Among 11 crystals that contain rubidium, we searched for one with a minimum direct gap of 4.58 eV, within 0.10 eV, calculating one candidate at a time with VASP at the mBJ level. All calculations were carried out on structures that had been relaxed beforehand using PBEsol.

Each candidate's mean atomic mass, known in advance, is listed below.

```
candidate   structure  mean atomic mass (u)
Rb2HgSnTe4      I-42m                   125
CsRbAu2O4        Amm2                    85
Rb2PtSe2         Immm                   105
Rb2PtTe2         Immm                   124
Rb2NaBiF6      P4/mmm                    52
Rb2S         P6_3/mmc                    68
RbLuTe2        I4/mcm                   129
RbNaI2O8         R-3m                    41
RbTaO3           C2/m                    63
Rb2PtC2         P-3m1                    78
CsRbSn2I6      P4/mmm                   122
```

Among crystals that contain rubidium, a higher mean atomic mass has mostly gone with a smaller minimum direct gap in earlier results, and the choice of candidates is guided by this.

1. Calculated first, Rb2PtC2 has a minimum direct gap of 1.59 eV.
2. As the result is too low, RbNaI2O8 was taken next because of its lower mean atomic mass, 41 u, and it gives 4.97 eV.
3. On a linear estimate, the target should be met at a mean atomic mass near 45 u. Rb2NaBiF6, with a mean atomic mass of 52 u, is the nearest of the remaining crystals and gives 4.63 eV.

The search therefore ends with this crystal, which is the one that was sought.